PBEsol calculations in GPAW locate the share of Te replaced by Se that gives WMoTe4 (single layer) a formation energy of -0.27 eV/atom, within 0.02 eV/atom. The available runs cover 0, 25, 50, 75 and 100 % and no settings in between.

At 75 %, the first run yields -0.47 eV/atom.

The value falls short of the target. A single run gives no direction, so we try 100 % next and get -0.53 eV/atom.

The last step goes the wrong way, so the next run moves to the other side, 50 %. It gives -0.40 eV/atom.

The step helps but does not reach the target. The next run, at 25 %, gives -0.28 eV/atom.

This is close enough to -0.27 eV/atom to meet the tolerance, so no further runs follow.

The table below gives the full sequence of runs, in the order in which we made them.

| share replaced (%) | formation energy (eV/atom) |
|---|---|
| 75 | -0.47 |
| 100 | -0.53 |
| 50 | -0.40 |
| 25 | -0.28 |